### Screening crystals of space group P2_1/m that contain oxygen for a target formation energy

Among 11 crystals of space group P2_1/m that contain oxygen, we look for one whose formation energy lies within 0.090 eV/atom of -3.010 eV/atom. The calculations use Quantum ESPRESSO at the PBEsol level, one candidate at a time.

The candidates and their volume per atom, as found in earlier calculations, are as follows.

```
candidate  volume per atom (Å³)
HfSnO4                   11.574
BaZrAl2O6                13.824
Ag2CO3                   12.328
NaClO3                   14.070
PbSO3                    14.477
MgSnO2                   15.874
CsKPbO3                  20.291
YHO2                     10.809
ZrNbO4                   10.719
RbClO3                   19.377
KClO3                    17.193
```

Among crystals of space group P2_1/m that contain oxygen, a larger volume per atom has mostly gone with a higher formation energy in earlier results. The search uses this to decide which candidate to try.

The search starts with NaClO3. Its formation energy comes out at -0.759 eV/atom.

The result lies above the target. We therefore move to a smaller volume per atom and try ZrNbO4 (10.719 Å³), which gives -2.959 eV/atom.

That matches the target within the tolerance, and the search stops.